Using VASP 6.6.1 at the G0W0@PBE level, we calculate the band gap of 11 crystals of three elements one at a time until a value of 6.78 eV, within 0.20 eV, is found. Prior to these calculations, all structures were relaxed using r2SCAN.

For each candidate, the mean atomic mass is available in advance and is shown below.

| candidate | structure | mean atomic mass (u) |
|---|---|---|
| Li4Se3S | P3m1 | 37 |
| Ga2AsP | Pmn2_1 | 61 |
| MgZnO2 | P4/mmm | 30 |
| Ga2HgS4 | I-4 | 67 |
| In2BrCl | Amm2 | 86 |
| Ga4InAs5 | I-4 | 77 |
| MgSnS3 | Cm | 48 |
| Al2SbP | P3m1 | 52 |
| Na2SiO3 | Cmc2_1 | 20 |
| ScAlO3 | I4/mcm | 24 |
| SnSiO4 | Pnc2 | 35 |

Previous results for crystals of three elements reveal an inverse correlation: those with a higher mean atomic mass mostly exhibit a smaller band gap. This informs the order of evaluation.

The search starts with Li4Se3S, yielding 1.32 eV. As this falls short of the target, a crystal with a lower mean atomic mass is chosen next: Na2SiO3, with 20 u, which gives 6.88 eV. Agreement with 6.78 eV is achieved within the tolerance, identifying this crystal as the one sought.